Using revPBE in SIESTA 5.4.2, the effective electron mass of 11 crystals that contain zinc is calculated one at a time until one comes to 0.517 mₑ, within 0.020 mₑ. From earlier calculations, the minimum direct gap of each candidate is already known. Here they are:

| candidate | minimum direct gap (eV) |
|---|---|
| ZnSiN2 (P3m1) | 0.61 |
| ZnPbS2 (P3m1) | 1.85 |
| Mg2ZnCdSe4 (Pm) | 1.70 |
| ZnAl2O4 (spinel) | 3.92 |
| ZrZnCu2S4 (I-4) | 1.40 |
| Zn3Cd2Te3Se2 (Cm) | 0.80 |
| Zn3Cd2TeSe4 (Imm2) | 0.54 |
| ZnBeCd2Se4 (Pm) | 1.08 |
| ZnRh2O4 (spinel) | 0.89 |
| Ca4ZnO5 (I4/m) | 3.07 |
| MgZnF4 (Cmmm) | 5.19 |

For crystals that contain zinc, earlier results suggest that the minimum direct gap and the effective electron mass mostly rise together: a larger minimum direct gap tends to mean a larger effective electron mass. I chose the candidates with this in mind.

1. The first calculation, for ZnBeCd2Se4, gave 0.114 mₑ.
2. Too low, so the search moved to a larger minimum direct gap. The next candidate, ZnAl2O4 with 3.92 eV, gave 0.332 mₑ.
3. The result lies below the target. The next candidate was MgZnF4, with a larger minimum direct gap of 5.19 eV, and it gave 0.509 mₑ.

Since that is close enough to 0.517 mₑ, this crystal is the one the search was meant to find, and the search ends after three runs.